At which strain along [1-100] under uniaxial stress does the minimum direct gap of AlGa4In3Se8 (P3m1) reach 0.67 eV, within 0.01 eV? We answer this with PBE+D3(BJ) calculations in SIESTA. We can only run the calculation at -1, 0, +1 and +2 %. No other settings are available.

The first setting is +2 %. It gives 0.50 eV. The first run already sat at an end of the range and came out too low. So the search can only move in one direction. We try +1 % next. It gives 0.59 eV. A straight line through the last two runs reaches the target at about +0.1 %. The nearest available setting is 0 %. It gives 0.67 eV. This is close enough to 0.67 eV. The search ends after three runs.